**Adjustment of pressure to set the minimum direct gap of Sr2TiSnO6 (Fm-3m)**

The pressure is sought at which Sr2TiSnO6 (Fm-3m) has a minimum direct gap of 3.22 eV, with a tolerance of 0.02 eV. Calculations with PBE in SIESTA 5.4.2 decide the question. Runs can be performed at 0, 5, 10 and 15 GPa, and at no other setting.

A first calculation at 0 GPa returns 2.97 eV. An extreme setting was used first and gave a value below the target. The search is thus confined to the settings on the opposite side, of which 10 GPa is taken next. It yields 3.33 eV. The linear estimate based on the last two runs is 6.9 GPa. At 5 GPa, the nearest setting available, the result is 3.22 eV. The deviation from 3.22 eV is within the tolerance. The search is complete after three runs.

The table gives every run in order of execution.

| pressure (GPa) | minimum direct gap (eV) |
|---|---|
| 0 | 2.97 |
| 10 | 3.33 |
| 5 | 3.22 |